Worked solution: a target elastic constant C11 among crystals that contain lead

Here I look among 15 crystals that contain lead for one with an elastic constant C11 of 66.59 GPa within 8.00 GPa, calculating each candidate in turn with PET-OMat-S in UPET. I start from the volumes per atom found in earlier calculations, listed here for each candidate.

| candidate | structure | volume per atom (Å³) |
|---|---|---|
| Si4Ge5Pb | R3m | 23.869 |
| Cs2CdPbBr2Cl4 | P4/mmm | 35.672 |
| SnPb | rock salt | 31.690 |
| Sn2Pb2TeSe2S | P4/mmm | 29.724 |
| SnPb3 | Fm-3m | 31.170 |
| Mn2Al2GaPb | P4mm | 16.991 |
| CaPbTe2 | R-3m | 34.374 |
| BaFe2PbO6 | P4/mmm | 12.580 |
| YMgAuPb | F-43m | 23.660 |
| IrRuGePb | P4mm | 17.002 |
| Ge2Pb3Se5 | R-3m | 26.973 |
| PbO | rock salt | 18.201 |
| TiVPb2O6 | P4/mmm | 12.376 |
| HfFe2PbO6 | R3 | 12.466 |
| Sn3PbS4 | Pm-3m | 25.549 |

Earlier results for crystals that contain lead show that those with a larger volume per atom mostly have a lower elastic constant C11. I use this to choose the next candidate.

My first choice is Si4Ge5Pb, which gives 107.68 GPa. The result is above the target. Next I try Sn2Pb2TeSe2S, whose volume per atom is larger (29.724 Å³), and obtain 73.16 GPa. The result is within the tolerance, so this is the crystal I wanted.